# Finding the share of Te replaced by Se that gives CaTe (rock salt) a chosen lattice parameter a

At what share of Te replaced by Se does the lattice parameter a of CaTe (rock salt) reach 5.875 Å, within 0.020 Å? Calculations with PBEsol in VASP answer this. The choice of setting is limited to 0, 25, 50, 75 and 100 %.

At 0 %, the result is 6.300 Å.

The value from the first run is too high. That run used an extreme setting, so every remaining setting lies on one side. We try 25 % next and get 6.207 Å.

The direction was right, the step too small. Next is 50 %, which gives 6.105 Å.

The step helped but fell short. Continuing to 75 % gives 5.995 Å.

That is closer, yet still short of the target. So we continue to 100 % and get 5.876 Å.

The target is 5.875 Å, and this result lies within the tolerance. We stop here.